This section determines, by PBEsol calculations in VASP, the pressure for which the density of MnFePdPt (Pmmm) is 12.848 g/cm³, within 0.030 g/cm³. No settings other than 0, 2.5, 5 and 10 GPa are accessible to calculation.

At 0 GPa, the first run yields 12.672 g/cm³. At this stage the result was too low. It is known that pressure raises the density. Accordingly, the search moved to 5 GPa, where the calculated value was 12.985 g/cm³. The straight line through the two most recent points crosses the target at about 2.8 GPa. A run at 2.5 GPa, the nearest available setting, gives 12.833 g/cm³. This satisfies the tolerance. In total the search comprised three runs.